Search for the strain along [11-20] under uniaxial stress that brings the uniaxial stress of AlGa2In3N6 (P3m1) to −3.1 GPa, within 0.6 GPa. The values are calculated with PBEsol in VASP. Runs can be made only at -3, -1.5, +1.5 and +3 %. Settings in between cannot be run.

A first calculation at −3 % yields −6.2 GPa. Because more stretching needs more tensile stress and the current value is too low, the next setting to try is −1.5 %. This yields −3.0 GPa. That meets the tolerance, and the search stops after two runs. By interpolation, the value would be exactly −3.1 GPa at about −1.55 %.